This example searches among 14 crystals of four elements. The goal is a maximum zone-centre phonon frequency without LO shift of 223.22 cm⁻¹, within 20.00 cm⁻¹. Each run calculates one candidate with optB88-vdW in CP2K 2026.2.

Start with what is known. Earlier calculations give the following mean nearest-neighbour distances for the candidates.

| candidate | mean nearest-neighbour distance (Å) |
|---|---|
| Au3AsSeS2 (Cm) | 2.39 |
| YSc2InN4 (Pmmm) | 2.32 |
| AlInAsP (R3m) | 2.50 |
| KScI2N2 (P4/mbm) | 2.33 |
| K2GaInS4 (I-4) | 2.55 |
| NbWTe2Se2 (P3m1) | 2.67 |
| GeBiSbTe4 (R3m) | 3.05 |
| Pb4TeSeS2 (Pm) | 2.93 |
| HfZnCu2S4 (I-42m) | 2.35 |
| YSc2InN4 (I-4m2) | 2.26 |
| SnPbTeS (P4/mmm) | 3.14 |
| CuBiTeCl2 (Cmcm) | 2.76 |
| ZrWTe2S2 (P-6m2) | 2.72 |
| ZnBiAsSe (R3m) | 2.60 |

Among crystals of four elements, a larger mean nearest-neighbour distance mostly goes with a lower maximum zone-centre phonon frequency without LO shift. This is known from earlier results, and it guides our choice.

The search begins with NbWTe2Se2, which gives 276.64 cm⁻¹. The value exceeds the target. Next is ZrWTe2S2, with a larger mean nearest-neighbour distance, namely 2.72 Å. The calculation gives 389.66 cm⁻¹. The value for ZrWTe2S2 went away from the target. The mean nearest-neighbour distance is clearly not the only factor. The search continues. We are too high. A crystal with a larger mean nearest-neighbour distance should help. CuBiTeCl2 has 2.76 Å and gives 276.26 cm⁻¹. We are too high. A crystal with a larger mean nearest-neighbour distance should help. GeBiSbTe4 has 3.05 Å and gives 168.08 cm⁻¹. The last two results define a straight line. On it, the target falls at a mean nearest-neighbour distance of about 2.90 Å. Pb4TeSeS2 comes closest, with 2.93 Å, and gives 207.90 cm⁻¹. This matches the target of 223.22 cm⁻¹, so this crystal is the answer.